### Searching crystals that contain silicon for a chosen band gap

To find which of 10 crystals that contain silicon reached a band gap of 3.862 eV, within 0.200 eV, candidates were calculated singly with PBE in ABINIT 10.8.3. The structures used here had first been relaxed with PBEsol. The table gives the mean atomic mass of each candidate, known in advance.

```json
[
  {"candidate": "PtSi", "structure": "rock salt", "mean atomic mass (u)": 111.6},
  {"candidate": "CaLi2SiO4", "structure": "I-42m", "mean atomic mass (u)": 18.3},
  {"candidate": "SiC", "structure": "NiAs type", "mean atomic mass (u)": 20.0},
  {"candidate": "Si14GeSn", "structure": "Amm2", "mean atomic mass (u)": 36.5},
  {"candidate": "SiC3O8", "structure": "C2", "mean atomic mass (u)": 16.0},
  {"candidate": "NiPdSi", "structure": "P6_3/mmc", "mean atomic mass (u)": 64.4},
  {"candidate": "SiGeO4", "structure": "P2_1", "mean atomic mass (u)": 27.5},
  {"candidate": "V3Si", "structure": "Pm-3n", "mean atomic mass (u)": 45.2},
  {"candidate": "SiO2", "structure": "I4_1/amd", "mean atomic mass (u)": 20.0},
  {"candidate": "MgSi2", "structure": "R-3m", "mean atomic mass (u)": 26.8}
]
```

This rule held for crystals that contain silicon in earlier results: those with a higher mean atomic mass mostly had a smaller band gap. It shaped the order of the search.

1. V3Si was calculated first. Its band gap came to 0.000 eV.
2. Too low, and the search moved to a lower mean atomic mass, choosing SiC3O8 (16.0 u), which gave 6.736 eV.
3. Joining the last two results with a straight line suggested a mean atomic mass near 28.5 u. SiGeO4, at 27.5 u, was the nearest remaining choice and gave 3.993 eV.

That was close enough to 3.862 eV, so this crystal was the one the search had been looking for. It took three runs.